**The volume per atom of NbSnS2 (P6_3/mmc) as a function of the pressure**

For NbSnS2 (P6_3/mmc), the volume per atom depends on the pressure. The aim is a volume per atom of 19.348 Å³, within 0.060 Å³. We calculate it with PBEsol in VASP 6.6.1. Only the settings 0, 1.5, 3, 4.5 and 6 GPa can be computed. Values between them are not available.

The search starts at 1.5 GPa, which gives 19.991 Å³. The current value is too high. We recall that pressure lowers the volume per atom. This points to 3 GPa as the next setting, and the calculation gives 19.675 Å³. A straight line through the last two runs reaches the target at about 4.6 GPa. The nearest available setting is 4.5 GPa. It gives 19.378 Å³. The target of 19.348 Å³ is thus met. The search required three runs.